For Ba2NbBiO6 (P4/mmm), where does the change in volume per atom hit -5.15 %, to within 0.30 %, as we vary the pressure? We find out with LDA in VASP 6.6.1. Keep in mind, though, that runs are possible at 4, 8, 12 and 16 GPa and nowhere in between.

We start at 4 GPa, which gives -2.72 %. The first run lay at the limit of the available settings, and its value is too high. Of the settings left, 12 GPa is taken next. The result is -7.10 %. Drawing a straight line through the last two points puts the target near 8.4 GPa, so we go to 8 GPa, the closest available setting, and get -5.07 %. That is close enough, and with three runs made the search is finished.

To keep track of everything, the table below collects every run described above, in the order it was made.

```
pressure (GPa)  change in volume (%)
4                              -2.72
12                             -7.10
8                              -5.07
```